# Search over pressure for a chosen lattice parameter c in Ni5Ge3 (C2/c)

Search over the pressure for Ni5Ge3 (C2/c), target lattice parameter c 6.22 Å, tolerance 0.01 Å. Method PW91, program SIESTA. Only the following settings are open for runs: 0, 5, 10, 15 and 20 GPa.

Initial setting 0 GPa. Result: 6.41 Å.

Current value: too high. Since pressure usually shortens the lattice parameters, the next setting is 5 GPa. Result: 6.33 Å.

From a linear estimate through the last two points, the target lies at about 11.9 GPa. The nearest setting available is 10 GPa, which gives 6.27 Å.

Straight-line estimate: 14.2 GPa. Next run at the nearest available setting, 15 GPa. Result 6.22 Å.

The target was 6.22 Å, and this result is within tolerance. Done.